# Which strain along [001] under uniaxial stress gives AlGa3O6 (Cm) the wanted volume per atom

I want to know at which strain along [001] under uniaxial stress the volume per atom of AlGa3O6 (Cm) reaches 10.65 Å³, within 0.01 Å³. I answer this with CHGNet 0.3.0 calculations in the chgnet package. The available runs cover -1.5, 0, +1.5 and +3 % and nothing in between.

At 0 % the result is 10.69 Å³. At this point the value was too high, and it is known that stretching a crystal usually gives it more volume. Following that, I tried -1.5 %, which gave 10.65 Å³. That is close enough, so no further runs were needed.